Which of these 12 crystals of space group P3m1 reaches a maximum zone-centre phonon frequency without LO shift of 458.70 cm⁻¹ (within 20.00 cm⁻¹)? We check one candidate after another with PET-OMAD-S calculations in UPET. Here are the candidates with their known mean atomic mass:

| candidate | mean atomic mass (u) |
|---|---|
| ZnCdSe2 | 83.9 |
| Ga3SbP2 | 65.5 |
| ZnCd3Te4 | 114.1 |
| Ta2NbSi3C6 | 50.9 |
| MgZnCdS3 | 49.7 |
| NbVCN | 42.5 |
| BePbSeS | 81.8 |
| Hg2SeS | 128.1 |
| ZrMoN2 | 53.8 |
| HfTiWN3 | 75.4 |
| Zn2Hg2SeS3 | 88.4 |
| Zn3Be2Hg3S8 | 67.0 |

To choose among the candidates, we lean on earlier results for crystals of space group P3m1. In those, a higher mean atomic mass mostly came with a lower maximum zone-centre phonon frequency without LO shift. The first candidate, Zn3Be2Hg3S8, gives 612.91 cm⁻¹. To bring the value down, we choose a crystal with a higher mean atomic mass, namely ZnCdSe2 (83.9 u). The result is 207.67 cm⁻¹. A linear estimate from the last two results points to a mean atomic mass of roughly 73.4 u. The closest remaining candidate is HfTiWN3, at 75.4 u, which gives 581.00 cm⁻¹. A linear estimate based on the last two results lands at a mean atomic mass of about 78.2 u. The nearest remaining candidate, BePbSeS (81.8 u), gives 456.03 cm⁻¹. This crystal meets the target of 458.70 cm⁻¹ within the tolerance, and the search ends.